**Finding the biaxial strain in the (001) plane that gives a target mean nearest-neighbour distance for BaSrHf2O6 (P4/mmm)**

The aim is the biaxial strain in the (001) plane at which BaSrHf2O6 (P4/mmm) has a mean nearest-neighbour distance of 2.2419 Å (tolerance 0.0010 Å). Runs were done with PET-MAD-S 1.6 in UPET 0.3.1. Only -0.8, 0, +0.8 and +1.6 % can be run, and nothing in between.

The initial calculation at 0 % gives 2.2342 Å.

Current result: too low. Stretching a crystal usually moves its atoms apart, so the correction points one way, and +0.8 % is the next run. It gives 2.2415 Å.

That is close enough to 2.2419 Å to be within the tolerance, so no further runs are needed.